We searched for the pressure at which MgGeO3 (P4mm) had a density of 4.236 g/cm³, allowing a deviation of 0.005 g/cm³. All runs used PET-OMat-S+D3(BJ) in UPET. We could only run calculations at 0, 0.5, 1 and 1.5 GPa, so we limited the search to these settings.

We began with a run at 0 GPa, which gave 4.168 g/cm³. At this point the value was too low. We knew that pressure raises the density, so we chose 1 GPa as the next setting, on the side that this pointed to. It gave 4.225 g/cm³. The value moved toward the target but did not reach it. We went further to 1.5 GPa, which gave 4.248 g/cm³. The search ended without a setting that worked. The target of 4.236 g/cm³ lay between the results for 1 GPa and 1.5 GPa, which were neighbours among the available settings, but neither result was within the tolerance. The closer one was 1 GPa, with 4.225 g/cm³. A straight line between the two results reached the target at about 1.24 GPa.